The task is to find the biaxial strain in the (0001) plane at which ZnRuP2 (R3m) has a volume per atom of 18.798 Å³, to within 0.020 Å³. The volume per atom is calculated with PBEsol in GPAW. We are restricted to runs at 0, +0.8, +1.6 and +2.4 %.

Starting at 0 %, we obtain 18.415 Å³. The value so far is too low. Since stretching a crystal usually gives it more volume, the next setting to try is +1.6 %, which gives 18.688 Å³.

The linear estimate from the last two runs is about +2.24 %. The closest setting we can use is +2.4 %, and there the result is 18.805 Å³. This is within the tolerance of the target, so the search ends here.